The goal is to find, among 13 crystals that contain tantalum, a crystal whose density is 14.870 g/cm³ to within 0.400 g/cm³. The density was computed with LDA in SIESTA, candidate by candidate.

These are the candidates, along with their mean atomic mass, which is already known:

```
candidate	mean atomic mass (u)
Ta2Co9Mo (R3m)	82.4
TaAlCoRu (Pmmm)	92.0
Ta3SnS8 (Imm2)	76.5
CaTaNO2 (P4mm)	53.4
Ba3Ta2PbO9 (P-3m1)	75.0
Ta3Pd (Pm-3n)	162.3
Ta3In (P4/mmm)	164.4
ZrTaAlC (P6_3mc)	77.8
Ta3NbO8 (P2/m)	63.6
TaRu (CsCl type)	141.0
Ta3NbC4 (C2/m)	85.5
TaB (Cmcm)	95.9
TaNbIr6 (Fm-3m)	178.4
```

For crystals that contain tantalum, earlier results suggest that those with a higher mean atomic mass mostly have a higher density too. That helps narrow down which candidate to try. Ba3Ta2PbO9 comes first, at 8.152 g/cm³. The value falls short, so the search moves to a higher mean atomic mass. TaRu, with 141.0 u, comes out at 15.449 g/cm³. Too high. Moving to a lower mean atomic mass, the next candidate is TaB (95.9 u), which gives 14.636 g/cm³. This one meets the target of 14.870 g/cm³, so the search ends here after three runs.